## Share of Sb replaced by As required for a target density in In4Sb3P (Pmm2)

The question here is at which share of Sb replaced by As the density of In4Sb3P (Pmm2) reaches 5.16 g/cm³, within 0.01 g/cm³. Calculations with PBE in SIESTA 5.4.2 are used to answer it. Only the settings 0, 33.3, 66.7 and 100 % can be used for the calculations.

The search begins at 33.3 %. The result is 5.20 g/cm³. That is above the target, but one point does not tell which way to go. A run at 100 % gives 5.10 g/cm³. From the last two runs, a linear estimate places the target near 60 %. The run at 66.7 %, the nearest available setting, gives 5.16 g/cm³. The value falls within the tolerance of the target, which completes the search in three runs.